The change in volume per atom of TiSi2 (Fddd) is to be brought to -6.96 %, within 0.30 %, by a suitable choice of pressure. The calculations use PBE in SIESTA 5.4.2. The choice is limited to 4, 8, 12 and 16 GPa, since these are the only settings at which runs can be made.

The result of the first run, at 8 GPa, is -5.05 %. The value is above the target, and a single run does not show which way to go. A second run at 12 GPa gives -7.08 %.

This meets the target of -6.96 % within the tolerance, and no further runs are needed. By interpolation between the runs, the setting for exactly -6.96 % is about 11.76 GPa.